Target: a volume per atom of 28.49 Å³ for CsLaAl2Ge2 (Pmm2), within 0.07 Å³. Setting: biaxial strain in the (001) plane. Method: PBE in GPAW. For this, the options are -1.2, 0, +1.2 and +2.4 %, with nothing outside that list.

Run one is at 0 % and comes out at 28.01 Å³. The current value is too low. It is known that stretching a crystal usually gives it more volume, so +2.4 % is the sensible next setting. It gives 28.95 Å³. By a linear estimate from the last two points, the target sits at about +1.2 %. The run at +1.2 %, the closest available, gives 28.47 Å³. Close enough to 28.49 Å³, so no further runs are needed.

The table below lists every run described above, in the order in which it was made.

| strain (%) | volume per atom (Å³) |
|---|---|
| 0 | 28.01 |
| 2.4 | 28.95 |
| 1.2 | 28.47 |